Searching crystals that contain oxygen for a given Young's modulus

Here we have 11 crystals that contain oxygen, and we want the one whose Young's modulus is 109.5 GPa, within 9.0 GPa. We'll compute Young's modulus candidate by candidate with PBEsol in VASP 6.6.1.

Let's start from what we have: the formation energy of every candidate, known from earlier calculations.

```
candidate          formation energy (eV/atom)
Ca4As2O (I4/mmm)                        -1.76
CsRbO2 (Imm2)                           -1.10
LuYAl2O6 (P4/mmm)                       -3.31
VZnO3 (Cmcm)                            -2.03
BaZrSeO2 (P4/mmm)                       -2.56
Na2HgO2 (I4/mmm)                        -1.11
ZnBe2CdO4 (Pm)                          -1.89
LaCeO3 (P3m1)                           -3.42
CaTi2SnO6 (Fm-3m)                       -2.76
Ba2HfTiO6 (Fm-3m)                       -3.35
CaTaNO2 (P4mm)                          -2.42
```

For crystals that contain oxygen, a higher formation energy has mostly gone with a lower Young's modulus in earlier results, so that's a useful guide here. The first candidate is LuYAl2O6, which gives 362.9 GPa. Since the result is above the target, we pick CsRbO2 with its higher formation energy of -1.10 eV/atom. That gives 17.2 GPa. A linear estimate from the last two runs points to a formation energy of around -1.69 eV/atom. So next is Ca4As2O, at -1.76 eV/atom, and the result is 106.2 GPa. So this is the crystal we were looking for.